Screening of crystals that contain titanium with respect to degree of spin polarisation near the Fermi level

Which of 12 crystals that contain titanium has a degree of spin polarisation near the Fermi level of 73 %, within 3 %, was determined by calculating the degree of spin polarisation near the Fermi level of the candidates one by one with PBE+D3(BJ) in GPAW.

Below, the volume per atom known from earlier calculations is tabulated for each of the candidates.

| candidate | volume per atom (Å³) |
|---|---|
| TiWTeS3 (P3m1) | 19.21 |
| TiMoTe2S2 (P-6m2) | 20.65 |
| TiVSeS3 (P3m1) | 18.08 |
| TiBr3 (R-3) | 26.49 |
| TiSnSeS3 (P3m1) | 21.03 |
| TiCl3 (R-3) | 22.22 |
| TiReTe2S2 (P-6m2) | 19.94 |
| TiVCl6 (P-31m) | 23.28 |
| TiBr3 (P-1) | 26.55 |
| TiVSe3S (Pm) | 19.01 |
| HfTiVTe6 (P3m1) | 25.60 |
| ZrTiBr3Cl3 (P31m) | 27.19 |

Among crystals that contain titanium, a larger volume per atom has been found in earlier results to go mostly with a higher degree of spin polarisation near the Fermi level, and the selection was guided accordingly. A value of 43 % was obtained for the first candidate, TiVSeS3. Since the value fell short of the target, TiSnSeS3, with a larger volume per atom of 21.03 Å³, was calculated next, yielding 14 %. The value for TiSnSeS3 runs against the assumed trend and lies further from the target, which shows that more than the volume per atom is involved. Further candidates were considered. As the value was too low, ZrTiBr3Cl3 was taken next because of its larger volume per atom of 27.19 Å³. A value of 80 % was obtained. Fitting a straight line to the last two results pointed to a volume per atom of about 26.54 Å³. Next was TiBr3 (P-1), with 26.55 Å³, the nearest available. Result: 100 %. The result for TiBr3 (P-1) moved away from the target, contrary to the rule of thumb, which indicates that the volume per atom is not the only factor. The search was nevertheless continued. As the value was too high, TiVCl6 was taken next because of its smaller volume per atom of 23.28 Å³. A value of 72 % was obtained. With this value, the crystal sought was found, and no further candidates were examined.